Task: among 11 crystals of space group P3m1, find one with an effective hole mass of 1.998 mₑ, within 0.100 mₑ. I compute one candidate at a time, using PBEsol in SIESTA. The structures were relaxed beforehand with r2SCAN.

Earlier calculations give the band gap of each candidate:

| candidate | band gap (eV) |
|---|---|
| ZrSi3C4 | 0.7 |
| Al2Ga6AsP7 | 1.2 |
| Si3SnO8 | 3.3 |
| Sc2AlGaN4 | 2.7 |
| Pb2SeS | 1.2 |
| Al2Ga4As3P3 | 1.1 |
| MgZn7Se2S6 | 1.7 |
| MgZnO2 | 2.4 |
| La2YSc3O9 | 3.0 |
| Lu2YSc3O9 | 3.3 |
| Mg4Hg2SeS5 | 0.6 |

I rely on a trend seen in earlier results for crystals of space group P3m1: a larger band gap usually means a larger effective hole mass.

First candidate: Mg4Hg2SeS5. Result: 0.279 mₑ. Too low a result was obtained, and the next candidate, MgZn7Se2S6, was picked for its larger band gap of 1.7 eV. Its result is 0.417 mₑ. Below target. The next choice is Si3SnO8, with a larger band gap of 3.3 eV, giving 1.957 mₑ. So this is the one, and I stop here.